**Finding the pressure that gives CoIrRu2Si8 (R3m) a target lattice parameter c**

You vary the pressure for CoIrRu2Si8 (R3m) until its lattice parameter c comes to 40.49 Å within 0.05 Å. The calculations run in UPET 0.3.1 with PET-MAD-S 1.6. For this task, you pick your runs from 0, 3, 6 and 12 GPa and from nothing else.

A first calculation at 0 GPa gives 41.50 Å. So far the result is too high. We know that pressure usually shortens the lattice parameters. This tells us which side to search, and the next run uses 3 GPa, which gives 41.23 Å. A straight line through the two latest points meets the target at roughly 11.2 GPa. At 12 GPa, the nearest setting, the result is 40.47 Å. With this result the search is complete.